For TiSiC2 (P3m1), I searched for the biaxial strain in the (0001) plane that brings the volume per atom to 12.083 Å³ ± 0.020 Å³. All runs used PET-OMat-S in UPET 0.3.1. The available settings are limited to -2, -1, 0, +1 and +2 %, and I have no runs at any other value.

At 0 %, the first result was 11.873 Å³. At this point the result is too low. I know that stretching a crystal usually gives it more volume, so the next setting to try is +1 %. It gave 11.979 Å³. The linear estimate from the two latest runs is +2.0 %. Taking the nearest setting, +2 %, I obtained 12.076 Å³. The result lies within the tolerance of the target, so no further runs are needed.